### The pressure required for a given maximum zone-centre phonon frequency without LO shift of Ge2SeS (R-3m)

Calculations with PET-OMAD-S in UPET 0.3.1 are used to find the pressure at which the maximum zone-centre phonon frequency without LO shift of Ge2SeS (R-3m) comes to 186.9 cm⁻¹, allowing a deviation of 1.0 cm⁻¹. It should be understood that results can be obtained solely at 0, 2, 4 and 6 GPa.

The search begins at 6 GPa, where the value obtained is 207.1 cm⁻¹. A value that is too high at the extreme setting used first confines the search to one side. Accordingly, the next run is made at 4 GPa and gives 200.5 cm⁻¹. A linear estimate from the last two results places the target near -0.1 GPa. The run is therefore made at 0 GPa, the closest setting available, and yields 186.8 cm⁻¹. The deviation from the target is within the tolerance, and the search ends here.